Target: a strain normal to the plane of 0.922 % for In4AsP3 (R3m), within 0.200 %. Parameter: biaxial strain in the (0001) plane. Method: GFN1-xTB in tblite. Only the settings -2, -1, +1 and +2 % can be run.

The search starts at +2 %, with a result of −1.628 %. So far the value is too low. It is known that a crystal that is stretched in a plane usually gets thinner across it. The next setting is therefore +1 %, which gives −0.832 %.

The linear estimate is −1.2 %. The next run is therefore at −1 %, and it gives 0.862 %. The result is within the tolerance, so no further runs are needed. Total: three runs.

The following table lists all runs in chronological order.

| strain (%) | normal strain (%) |
|---|---|
| 2 | −1.628 |
| 1 | −0.832 |
| −1 | 0.862 |